### Finding the pressure that gives Li5Cl2F3 (R-3m) a target minimum direct gap

Runs with rev-vdW-DF2 in CP2K 2026.2 are used to find the pressure at which the minimum direct gap of Li5Cl2F3 (R-3m) equals 4.666 eV within 0.008 eV. Each crystal structure had been relaxed with r2SCAN beforehand. Calculations are available only at the following settings: 0, 1.5, 3 and 6 GPa.

Starting at 0 GPa, the run gives 4.612 eV. Starting at an extreme setting gave a value below the target. The remaining candidates therefore all lie on one side, and 1.5 GPa is tried next. The result is 4.662 eV. Here the result meets the tolerance, and the search ends.